**Finding the strain along [100] under uniaxial stress that gives BiI (C2/m) the wanted effective hole mass**

This section looks for the strain along [100] under uniaxial stress that brings the effective hole mass of BiI (C2/m) to 0.654 mₑ within 0.001 mₑ. Each run is a PBE+D3(BJ) calculation in VASP. You can pick from 0, +0.5, +1 and +1.5 %, and no other settings are possible for the runs.

Starting at 0 %, we obtain 0.506 mₑ.
The first run, at the outermost setting, gave a value that is too low. With that, the search can only move in one direction. Next comes +1 %, with a result of 0.651 mₑ.
The direction was right but the step was too small. Going on to +1.5 %, we get 0.656 mₑ.
The search ends without a match. The results for +1 % and +1.5 %, which sit next to each other, bracket the target of 0.654 mₑ, yet both miss it by more than the tolerance. +1.5 % is closer, at 0.656 mₑ, and a linear estimate puts the target at about +1.30 %.